**Finding a crystal with a set density of states near the Fermi level among crystals of space group Pm that contain silicon**

The question for this entry: which of 8 crystals of space group Pm that contain silicon has a density of states near the Fermi level of 0.38 states/eV per atom, within 0.01 states/eV per atom? We calculate the density of states near the Fermi level with SCAN in VASP, one candidate at a time.

The following table collects the volume per atom of the candidates from earlier calculations.

```
candidate   volume per atom (Å³)
NiPtSiGe                  13.901
PdPt3Si3Ge                14.990
Zr2HfMoSi4                16.362
Zr2HfWSi4                 16.254
Ni3PdSi3Ge                12.796
PdPtSiGe                  15.293
Zr2HfNbSi4                16.757
Ti2PtIrSi4                13.987
```

To pick candidates we lean on earlier results for crystals of space group Pm that contain silicon: those with a larger volume per atom mostly have a higher density of states near the Fermi level.

The first candidate is NiPtSiGe. Its density of states near the Fermi level comes out as 0.32 states/eV per atom. Below target, so we go to PdPt3Si3Ge, whose volume per atom is larger at 14.990 Å³. Result: 0.22 states/eV per atom. The result for PdPt3Si3Ge moved away from the target, against the rule of thumb, so the volume per atom is not all that counts. We carry on with the search. Since we fell short, we look for a larger volume per atom. Zr2HfNbSi4, at 16.757 Å³, gives 0.38 states/eV per atom. That is within the tolerance, so this is the crystal we were looking for.